Here we look for the biaxial strain in the (0001) plane at which the volume per atom of Cd2TeSe (R3m) equals 31.2 Å³, within 0.1 Å³, based on PET-OMat-S+D3(BJ) calculations in UPET. Runs are available only at the following settings: -2.4, -1.2, 0, +1.2 and +2.4 %.

The search starts at 0 %, which gives 31.6 Å³.

At this point the value is too high. We know that stretching a crystal usually gives it more volume. Following that, the next choice is −2.4 %, and the result is 30.8 Å³.

Drawing a straight line through the last two results puts the target near −1.2 %. The closest setting on offer is −1.2 %, and it gives 31.2 Å³.

The run at −1.2 %, with 31.2 Å³, meets the target. The search needed three runs.

Each run described above appears in the table below, in the order in which it was carried out.

<table>
<tr><th>strain (%)</th><th>volume per atom (Å³)</th></tr>
<tr><td>0</td><td>31.6</td></tr>
<tr><td>−2.4</td><td>30.8</td></tr>
<tr><td>−1.2</td><td>31.2</td></tr>
</table>